# Selecting from crystals of space group P6/mmm by mean nearest-neighbour distance

Among 9 crystals of space group P6/mmm, we look for one whose mean nearest-neighbour distance is 2.7170 Å, allowing 0.0200 Å. Each candidate's mean nearest-neighbour distance is calculated in turn using PET-OMat-S in UPET 0.3.1. The table below gives the mean atomic mass of each candidate, which is already known.

\begin{tabular}{lr}
\hline
candidate & mean atomic mass (u) \\
\hline
AlFe2 & 46.2 \\
MgCo6Ge6 & 62.6 \\
Cd2Bi & 144.6 \\
HfCo3P2 & 69.5 \\
Nb & 92.9 \\
NaAu5 & 168.0 \\
Ti & 47.9 \\
HfMn6Ge2Sn4 & 86.8 \\
ScH2Cl & 20.6 \\
\hline
\end{tabular}

Among crystals of space group P6/mmm, a higher mean atomic mass has mostly gone together with a larger mean nearest-neighbour distance in earlier results. This trend, which we apply only within crystals of space group P6/mmm, guides our choice.

1. The search starts with HfMn6Ge2Sn4, for which the result is 2.6213 Å.
2. The result is too low, so we pick Nb, which has a higher mean atomic mass of 92.9 u. Its calculation gives 2.6970 Å.

We have therefore found the crystal in question and can stop here.